## Finding the thickness of a film with (11-20) faces that brings Si3C (R3m) to a chosen surface energy

We look for the thickness of a film with (11-20) faces that brings the surface energy of Si3C (R3m) to 1.18 J/m², within 0.01 J/m², using PBEsol calculations in VASP 6.6.1. Only the settings 4.9, 6.6, 8.2 and 9.9 Å are available for calculation.

A first calculation at 8.2 Å yields 1.04 J/m². That is too low, and one run does not show which way to go, so we try 6.6 Å. It gives 1.13 J/m². Still short of the target, we push on to 4.9 Å, which returns 1.18 J/m². This one is within the tolerance, and the search finishes.